To find the pressure that gives SrHfP2 (R-3m) a change in volume per atom of −1.230 % within 0.090 %, I ran revPBE calculations in SIESTA. The available settings for runs are 0.5, 1, 1.5 and 2 GPa, and no others.

I started at 0.5 GPa, which gives −0.657 %. With the first run at the limit of the range giving a value that was too high, every remaining setting lies on one side of it. Next in line was 1 GPa, which gave −1.292 %. This lies within the tolerance of the target, which ends the search.